### Search for a target elastic constant C33 among crystals that contain cadmium

The aim is to find, among 11 crystals that contain cadmium, a crystal whose elastic constant C33 equals 52 GPa to within 2 GPa. Candidates are evaluated successively by r2SCAN calculations with VASP. Earlier calculations provide the mean nearest-neighbour distance for every candidate, as summarised in the following table.

| candidate | mean nearest-neighbour distance (Å) |
|---|---|
| Cd4TeS3 (P3m1) | 2.5798 |
| AlCd2AgSe4 (I-42m) | 2.4952 |
| CdHg2Te2S (P3m1) | 2.6987 |
| CaCdO2 (P4/mmm) | 2.3763 |
| CaCd2Sb2 (P-3m1) | 2.9607 |
| CdCuAgSiSe4 (I-4) | 2.4039 |
| Cd2HgTe3 (I-4m2) | 2.8409 |
| Ga2CdSiAs4 (I-42m) | 2.4219 |
| Mg4CdSe3S2 (I-4m2) | 2.5148 |
| CsYCdN2 (P-4m2) | 2.5152 |
| HgCdTe2 (P-4m2) | 2.8417 |

Among crystals that contain cadmium, previous calculations indicate that a larger mean nearest-neighbour distance generally accompanies a lower elastic constant C33, and the selection is made accordingly.

1. The initial candidate, Mg4CdSe3S2, returns an elastic constant C33 of 65 GPa.
2. With the result too high, Cd4TeS3 is selected for its larger mean nearest-neighbour distance (2.5798 Å). Its calculated value is 89 GPa.
3. For Cd4TeS3, the value departed from the target against expectation, so the mean nearest-neighbour distance alone does not determine the outcome. The search proceeds nonetheless. With the result too high, Cd2HgTe3 is selected for its larger mean nearest-neighbour distance (2.8409 Å). Its calculated value is 51 GPa.

Accordingly, this is the crystal in question, and the search ends here.